I looked for the pressure at which the change in volume per atom of TiCr3Mo4N8 (P3m1) reaches −2.1 %, within 0.1 %, by calculating it with r2SCAN in VASP. Only 2, 4, 6 and 8 GPa can be used as settings.

The first run, at 4 GPa, gives −1.1 %. The first result exceeds the target. To find out which way to go, I made a second run at 6 GPa and obtained −1.6 %. A linear estimate from the last two points gives about 8.0 GPa, so I chose the nearest available setting, 8 GPa. This yields −2.1 %. That is close enough to the target of −2.1 %, and no further runs were needed.